Among 8 crystals of space group I-42d, the aim is one with a band gap of 1.20 eV, give or take 0.03 eV. The band gap is calculated with PBEsol+D3(BJ) in SIESTA for one candidate after another.

For every candidate, the formation energy is known from previous calculations:

```
candidate,formation energy (eV/atom)
MgGeAs2,-0.180
MgPbP2,0.012
GaCuS2,-0.724
ZnGeAs2,-0.041
MgHgTe2,-0.384
MgHgS2,-0.933
GaCuTe2,-0.072
MgSiP2,-0.369
```

Earlier results for crystals of space group I-42d show that those with a higher formation energy mostly have a smaller band gap, which helps guide the choice.

To begin, MgSiP2 is calculated. Its band gap is 1.05 eV.

Since the value is below the target, GaCuS2 follows, its formation energy of -0.724 eV/atom being lower. It returns 1.20 eV.

This is the crystal the search was looking for, found after two runs.